Here is our question. At which pressure does the lattice parameter a of Ba3WS6 (Fm-3m) reach 10.181 Å, within 0.010 Å? We answer it with PET-OMAD-S calculations in UPET 0.3.1. Keep in mind that only a few settings are available. They are 0, 1.5, 3 and 4.5 GPa.

The first run is at 0 GPa. It gives 10.423 Å. The current value is too high. Here the physics helps, since pressure usually shortens the lattice parameters. The next setting is therefore 3 GPa. It gives 10.250 Å. Let us use a straight line through the last two results. It suggests about 4.2 GPa. The closest setting we can run is 4.5 GPa. The result there is 10.176 Å. The target is reached at 4.5 GPa. The calculated value there is 10.176 Å. We used three runs in total.